The lattice parameter c of Al3GaO6 (R3) is to be brought to 13.35 Å, within 0.04 Å, by choice of the share of Al replaced by Sc. Runs at several settings are calculated with PBEsol in VASP 6.6.1. Runs can be performed at the following settings only: 0, 33.3, 66.7 and 100 %.

A first run at 0 % gives 13.12 Å.
Too low a value was returned by the first run, made at an extreme setting. This left settings on a single side, of which 33.3 % was taken next. It gave 13.35 Å.
This result is accepted, as it falls within the tolerance of the target. The search required two runs.